We look for a crystal among 11 crystals of space group P6_3/mmc with a formation energy of −1.024 eV/atom. A deviation of up to 0.070 eV/atom is accepted. Each candidate is calculated separately with SevenNet at the SevenNet-0 level.

The mean nearest-neighbour distance of every candidate is already known from earlier calculations. Here they are.

```
candidate   mean nearest-neighbour distance (Å)
Sr3BPO3                                   2.069
Ti2Mo2SiC3                                2.194
MnNi2Sb                                   2.528
V3Sn                                      2.609
MnCoSn                                    2.572
YN                                        2.331
GaCuO2                                    1.904
WMo2N                                     2.314
Sr2Ge                                     3.333
CrMoN2                                    2.094
Cu3Sn                                     2.641
```

In earlier results for crystals of space group P6_3/mmc, candidates whose mean nearest-neighbour distance is larger mostly have a formation energy that is higher. We rely on this when choosing.

We start with MnNi2Sb. The result is −0.106 eV/atom. Since the value is too high, we look for a smaller mean nearest-neighbour distance. Sr3BPO3 has 2.069 Å. It gives −2.343 eV/atom. A linear estimate from the last two points suggests a mean nearest-neighbour distance near 2.340 Å. The closest remaining crystal is YN, at 2.331 Å. The result is −1.648 eV/atom. After three runs, the search ends without a match. The results point to a mean nearest-neighbour distance between 2.331 Å and 2.528 Å for the wanted crystal. No candidate left to try has a mean nearest-neighbour distance in that window. The nearest value came from YN, with −1.648 eV/atom.